The question is at which pressure the volume per atom of Si (diamond) reaches 19.46 Å³, within 0.06 Å³. I answered it with PBEsol calculations in Quantum ESPRESSO. Settings other than 0, 1.5, 3, 4.5 and 6 GPa cannot be run.

At 6 GPa, the first run gives 18.92 Å³. The value so far is too low. Since pressure lowers the volume per atom, the next run was 3 GPa, which gave 19.43 Å³. This lies within the tolerance of the target, which ends the search.